Problem: from 14 crystals that contain lead, find a crystal with a minimum direct gap of 1.089 eV (tolerance 0.200 eV). The minimum direct gap is computed with HSE06 in the unnamed plane-wave code for one candidate at a time.

The formation energy of each candidate is known from earlier calculations and is listed below.

| candidate | formation energy (eV/atom) |
|---|---|
| BaHf2PbO6 (Imm2) | −3.01 |
| Sr3PbO4 (Pm-3m) | −2.30 |
| SrPbO2 (P-3m1) | −1.69 |
| HgPbSe2 (P-4m2) | −0.32 |
| PbS2 (Fd-3m) | 0.04 |
| SnPb3O4 (I4mm) | −1.11 |
| PbSeS (P4/mbm) | −0.33 |
| Sn2Pb3Se5 (R-3m) | −0.52 |
| Nb6PbO16 (Amm2) | −2.61 |
| CaHf2PbO6 (Imm2) | −2.99 |
| Ba3Zr2PbO9 (P-3m1) | −2.85 |
| CdSnPb2Se4 (R3m) | −0.55 |
| Ti3Pb2O8 (C2/m) | −2.57 |
| MgSn2Pb2Se5 (Imm2) | −0.64 |

For crystals that contain lead, earlier results suggest that a higher formation energy usually comes with a smaller minimum direct gap, so the choice follows that trend. For HgPbSe2, chosen first, the result is 1.321 eV. The last value is too high. Choosing a higher formation energy leads to PbS2, with a formation energy of 0.04 eV/atom, which gives 1.219 eV. Its result lies within the tolerance, so this is the crystal that was looked for.